The question is which of 11 crystals of space group P6_3/mmc has a Fermi velocity of 10.7 ×10⁵ m/s, to within 0.3 ×10⁵ m/s. We answer it with PW91 calculations in FLEUR MaX-R8.1, one candidate at a time. A relaxation with PBEsol provides the crystal structures used here. The table below lists the mean atomic mass of each candidate, which is known beforehand.

| candidate | mean atomic mass (u) |
|---|---|
| Ni | 59 |
| Cu | 64 |
| Co | 59 |
| CoSi | 44 |
| FeGe | 64 |
| InC | 63 |
| AlC | 19 |
| NbC | 52 |
| Au | 197 |
| In | 115 |
| TaC | 96 |

In earlier results for crystals of space group P6_3/mmc, the Fermi velocity is mostly higher where the mean atomic mass is higher. This guides which candidate we examine next.

For Au, the first candidate, we obtain a Fermi velocity of 13.1 ×10⁵ m/s.

Since the result is too high, the next candidate has a lower mean atomic mass. For TaC (96 u), we obtain 6.2 ×10⁵ m/s.

This is too low, so we turn to a crystal with a higher mean atomic mass: In, with 115 u, gives 10.5 ×10⁵ m/s.

This crystal is the one sought, and the search ends.